The formation energy of 10 crystals that contain hafnium is calculated one candidate at a time, with rVV10 in VASP 6.6.1, until one comes within 0.0400 eV/atom of -0.6954 eV/atom. For each candidate, the mean atomic mass is known in advance. The values are:

```
candidate,mean atomic mass (u)
HfMoTe4 (Pm),130.8
Hf2TaNbN4 (Pmm2),85.9
Hf3Te5Se (R3),139.2
HfPtTe2Se2 (P2/m),131.1
ZrHfSe6 (P-1),92.9
ZrHfNb2N4 (P3m1),63.9
HfVPd3Se10 (Cm),89.2
Hf3WTe3Se5 (P3m1),124.7
Hf2SiGeO8 (I-4m2),48.8
ZrHfTi2S8 (P-1),51.8
```

For crystals that contain hafnium, a higher mean atomic mass has in earlier results usually been accompanied by a higher formation energy. The next candidate was selected accordingly. The first calculation, for ZrHfSe6, yields a formation energy of -0.9893 eV/atom. To raise the result, a candidate with a higher mean atomic mass is selected: HfMoTe4 (130.8 u), giving -0.4022 eV/atom. The result lies above the target, so Hf3WTe3Se5, whose mean atomic mass is lower at 124.7 u, is calculated next. It yields -0.7102 eV/atom. As the result lies within the tolerance, the search ended with this crystal.